Which of 11 crystals that contain hafnium had a maximum zone-centre phonon frequency without LO shift of 976.20 cm⁻¹, within 20.00 cm⁻¹? We calculated one candidate after another with SevenNet-l3i5 in SevenNet. From earlier calculations, the candidates had the following values of mean nearest-neighbour distance:

| candidate | structure | mean nearest-neighbour distance (Å) |
|---|---|---|
| HfNbO4 | Pc | 2.08 |
| HfGeSe4 | I4_1/a | 2.57 |
| SrHf2SnO6 | P4/mmm | 2.24 |
| Hf3TiO8 | I-42m | 1.98 |
| Cs2HfI3Cl3 | R3m | 2.94 |
| HfWO5 | I4mm | 1.90 |
| Y2Hf2InN5 | R-3m | 2.34 |
| HfZnIn2O6 | P-6m2 | 2.06 |
| Hf4CrN5 | I4/m | 2.24 |
| Sr3HfNb2O9 | P-3m1 | 2.22 |
| ZrHfO4 | Cmmm | 2.10 |

Among crystals that contain hafnium, earlier results had shown that the maximum zone-centre phonon frequency without LO shift was mostly lower where the mean nearest-neighbour distance was larger. We used this to pick candidates. First, Sr3HfNb2O9 was calculated and gave 771.01 cm⁻¹. Since the result was too low, we chose Hf3TiO8, with a smaller mean nearest-neighbour distance of 1.98 Å. It gave 717.28 cm⁻¹. Against the rule, the result for Hf3TiO8 was further from the target. Factors other than the mean nearest-neighbour distance played a part, and the search went on. Since the result was too low, we chose HfWO5, with a smaller mean nearest-neighbour distance of 1.90 Å. It gave 975.04 cm⁻¹. This was the crystal the search had been looking for, found after three runs.